# Target Debye temperature of Si (diamond) reached through the share of Si replaced by Ge

For Si (diamond), the share of Si replaced by Ge giving a Debye temperature of 547.7 K (within 10.0 K) is determined by a series of r2SCAN+rVV10 runs in VASP 6.6.1. No settings other than 0, 25, 50, 75 and 100 % were considered in the runs.

The first calculation, at 0 %, results in 658.8 K. A value that is too high was obtained in the first run, which used the extreme setting. Only one side is therefore left, and 25 % is run next, giving 549.0 K. The target of 547.7 K is met within the tolerance, and the search is stopped.